Screening band gaps of crystals of three elements

This entry looks for a band gap of 3.9 eV, to within 0.2 eV, among 12 crystals of three elements, calculating one candidate at a time with GLLB-SC in GPAW. For the structures, a prior r2SCAN relaxation was used. Below, each candidate with its mean atomic mass, which is known beforehand.

```
candidate,structure,mean atomic mass (u)
HfSiO4,P-42_1m,45.1
AlAgS2,R-3m,49.7
InTlS2,I4/mcm,95.8
Si3GeO8,Pmmm,23.7
AlInAs2,P3m1,72.9
PbHCl,P4/nmm,81.2
Si3Ge3N8,Imm2,29.6
SiSn3O8,C2/m,42.7
NaNO2,Imm2,17.2
CaCd2As2,P-3m1,82.9
BaTiO3,cubic perovskite,46.6
ZnCd3S4,Cm,66.4
```

Guiding the choice: in earlier results for crystals of three elements, those with a higher mean atomic mass mostly had a smaller band gap.

Starting with NaNO2, the result is 4.5 eV.

Too high. Next is Si3GeO8, which has a higher mean atomic mass (23.7 u), giving 6.6 eV.

This goes the wrong way, with Si3GeO8 further from the target than the previous candidate. More than mean atomic mass matters here, and the search carries on. With the value too high, ZnCd3S4 comes next for its higher mean atomic mass of 66.4 u, and it gives 2.5 eV.

A linear estimate from the last two results places the target near a mean atomic mass of 51.8 u. The closest remaining candidate is AlAgS2 (49.7 u), which gives 3.0 eV.

Below target, so the next pick is SiSn3O8, whose mean atomic mass, 42.7 u, is lower. Result: 3.5 eV.

The two most recent results, joined by a straight line, point to a mean atomic mass of roughly 37.1 u. Si3Ge3N8, with 29.6 u, is the nearest remaining candidate, and its calculation gave 4.0 eV.

This is the crystal we were looking for, so the search stops here.